Effect of strain along [0001] under uniaxial stress on the band gap of AlGaIn6N8 (P3m1)

To find the strain along [0001] under uniaxial stress that gives AlGaIn6N8 (P3m1) a band gap of 0.408 eV (within 0.003 eV), we ran a series of PBEsol calculations in Quantum ESPRESSO. For this question, the choice is limited to -4.5, -3, -1.5 and 0 %, since those are the only settings at which runs are possible.

Run 1 is at 0 % and yields 0.297 eV. We began at the edge of the range of settings, and the value fell short. The search can only continue on the remaining side, and the next candidate is -3 %, giving 0.403 eV. The direction was right, but the step was too short. The next run, further on at -4.5 %, gives 0.410 eV. That meets the target within the tolerance, which ends the search after three runs.